Selecting one of the crystals of space group R3m by its minimum direct gap

We search 14 crystals of space group R3m for a minimum direct gap of 0.407 eV, within 0.100 eV. Each candidate is calculated in turn with r2SCAN in the unnamed code.

For each candidate, the volume per atom from earlier calculations is shown in the table.

| candidate | volume per atom (Å³) |
|---|---|
| ZnAlInO4 | 11.2 |
| Si3Ge11 | 22.2 |
| ZnGaTlO4 | 12.2 |
| Pb4Te3Se | 34.2 |
| Cd5Te2S3 | 29.1 |
| AlIn3Sb3As | 31.9 |
| Al3GaInP5 | 21.5 |
| Ga2B3As5 | 17.2 |
| GaBAs2 | 18.1 |
| CsLiTaNbO6 | 13.6 |
| Si4SnC5 | 11.4 |
| Al2InB2N5 | 9.6 |
| Ti2AlNi2P | 14.4 |
| K4CdAsP | 37.3 |

Earlier data on crystals of space group R3m show a trend. A larger volume per atom mostly comes with a smaller minimum direct gap.

A first calculation on ZnAlInO4 gives 2.419 eV. This is too high. A crystal with a larger volume per atom is next: Cd5Te2S3, with 29.1 Å³. It gives 0.376 eV. This meets the target of 0.407 eV. The search ends here.